## Selecting from crystals of the Cu3Au type by Fermi velocity

The task is to find, among 10 crystals of the Cu3Au type, a crystal with a Fermi velocity of 1.7 ×10⁵ m/s, within 0.4 ×10⁵ m/s. The Fermi velocity is computed for one candidate after another, using PBE in GPAW. Before starting, we collect the volume per atom of each candidate. These results come from earlier calculations and appear in the table below.

| candidate | volume per atom (Å³) |
|---|---|
| Cd3Au | 20.4 |
| Mn3Ge | 12.2 |
| AlCu3 | 12.6 |
| InCu3 | 14.4 |
| CrRh3 | 13.7 |
| HfAg3 | 19.1 |
| Fe3Pd | 13.1 |
| Ni3Si | 10.8 |
| CrIr3 | 13.9 |
| GaCu3 | 12.8 |

We can use a trend found in earlier results for crystals of the Cu3Au type. In these crystals, the Fermi velocity is mostly higher where the volume per atom is larger. That guides our choice.

The first candidate is HfAg3. Its Fermi velocity comes out as 3.4 ×10⁵ m/s.

This is too high. So we choose a crystal with a smaller volume per atom: CrIr3, with 13.9 Å³. It gives 5.5 ×10⁵ m/s.

This is unexpected. The result for CrIr3 is further from the target, although its volume per atom pointed the other way. Other factors besides the volume per atom must matter. We carry on. We are above the target. We therefore move to a smaller volume per atom. The candidate Ni3Si has 10.8 Å³ and gives 1.6 ×10⁵ m/s.

This lies within the tolerance. The search therefore stops at this crystal.